This section looks for the thickness of a film with (0001) faces that gives HfC (P6_3/mmc) an electron affinity of 3.474 eV, allowing a tolerance of 0.030 eV. The calculations were carried out with PBE in VASP. Only a fixed set of settings was available for the calculations, namely 4.6, 7, 9.3 and 11.6 Å, so the answer has to be one of these.

The search began with a run at 4.6 Å, giving 2.848 eV.

The first run used the setting at one end of the available range, and the value it gave was too low. This meant that only the settings on one side of it were left to try, so the next run used 9.3 Å, which gave 3.486 eV. This meets the target: at 9.3 Å the value is 3.486 eV, after two runs in total.